This search looks for the biaxial strain in the (001) plane that gives InP (zinc blende) a strain normal to the plane of -1.0 % ± 0.2 %. The runs are made with PBEsol in GPAW. Runs are possible only at -2, -1, +1 and +2 %.

A first calculation at +2 % yields -2.3 %.

So far the value is too low. It is known that a crystal that is stretched in a plane usually gets thinner across it. This points to +1 % as the next setting. The result is -1.1 %. This is within the tolerance. The search ends.